To find the strain along [001] under uniaxial stress at which Zn7HgTe7Se (Pm) has a volume per atom of 28.307 Å³ within 0.020 Å³, runs at several settings are calculated with Stillinger-Weber in LAMMPS. Calculations are available only at -2, -1, 0, +1 and +2 %.

The first run, at 0 %, gives 28.213 Å³. The value found up to this point is too low. Stretching a crystal usually gives it more volume, so the search moves to +2 %, where the result is 28.428 Å³. By a linear estimate from the last two runs, the target lies at about +0.9 %. The closest setting that can be used is +1 %, and it gives 28.319 Å³. The result is within the tolerance, and with that the search is complete after three runs.

For reference, the runs are summarized below in the order in which they were performed.

| strain (%) | volume per atom (Å³) |
|---|---|
| 0 | 28.213 |
| 2 | 28.428 |
| 1 | 28.319 |